This entry searches 15 crystals that contain niobium for a mean nearest-neighbour distance of 2.204 Å within 0.030 Å. Each candidate is calculated in turn with PET-OMAD-S in UPET 0.3.1.

For every candidate the mean atomic mass is available beforehand:

| candidate | structure | mean atomic mass (u) |
|---|---|---|
| NbVMo2 | F-43m | 84 |
| NbC | NiAs type | 52 |
| NbRuSi | half-Heusler | 74 |
| Nb3Cu2TeS6 | Amm2 | 60 |
| TaNbRu2 | Heusler | 119 |
| TaNbB2 | P4/mmm | 74 |
| Nb2MoSi4Ge2 | Cm | 60 |
| TaNbCN | I-4m2 | 75 |
| Nb3WO8 | C2/m | 49 |
| NbWSi4 | Cmme | 65 |
| Ti6TaNb5Al12 | I4mm | 52 |
| Ti3NbO8 | P2/m | 30 |
| Nb2SiC | Pmmn | 56 |
| Li2NbVO6 | R3 | 25 |
| NbAg3 | Fm-3m | 104 |

Within crystals that contain niobium, earlier data link a higher mean atomic mass with a larger mean nearest-neighbour distance in most cases. This guides the choice, and the rule is not applied beyond crystals that contain niobium.

NbRuSi comes first and gives 2.532 Å. Above target, so a lower mean atomic mass is needed. Nb3WO8, at 49 u, gives 1.994 Å. Below target, so a higher mean atomic mass is needed. NbWSi4, at 65 u, gives 2.625 Å. Too high: the search moves to a lower mean atomic mass, choosing NbC (52 u). The result is 2.222 Å. This crystal is the one sought, and the search ends after four runs.